This search runs through 11 crystals that contain zirconium, one calculation at a time, until one has an effective hole mass of 1.062 mₑ, within 0.030 mₑ. All calculations use r2SCAN+D3(BJ) in VASP.

The starting point is the band gap of each candidate, which earlier calculations have already supplied:

| candidate | band gap (eV) |
|---|---|
| ZrHf2TiS8 (P2/m) | 0.79 |
| Zr2SeS3 (P-3m1) | 0.88 |
| ZrSnSe3S (P3m1) | 0.87 |
| ZrSn3S8 (P-3m1) | 0.94 |
| Zr3Se4S2 (P-3m1) | 0.58 |
| Zr2HfS6 (P-31m) | 1.22 |
| ZrHf2Se2S4 (C2/m) | 1.07 |
| ZrHfTiS6 (R3) | 0.80 |
| ZrMo2O8 (C2/m) | 3.32 |
| ZrHf3Se3S5 (Cm) | 0.90 |
| ZrNCl (R-3m) | 2.06 |

The choice of candidates is guided by what earlier results show for crystals that contain zirconium: a larger band gap usually comes with a larger effective hole mass.

1. For Zr3Se4S2, tried first, the effective hole mass is 0.291 mₑ.
2. Too low, so we move to a larger band gap. The choice is Zr2HfS6, whose band gap is 1.22 eV, and its result is 0.793 mₑ.
3. To bring the value up toward the target, we take ZrNCl, with a larger band gap of 2.06 eV. Its result is 0.962 mₑ.
4. This is too low, so the next candidate should have a larger band gap: ZrMo2O8, with 3.32 eV. It gives 2.249 mₑ.

After four runs, the search comes up empty. The results point to a band gap somewhere between 2.06 eV and 3.32 eV for the wanted crystal, but no remaining candidate has one there. The nearest was ZrNCl, at 0.962 mₑ.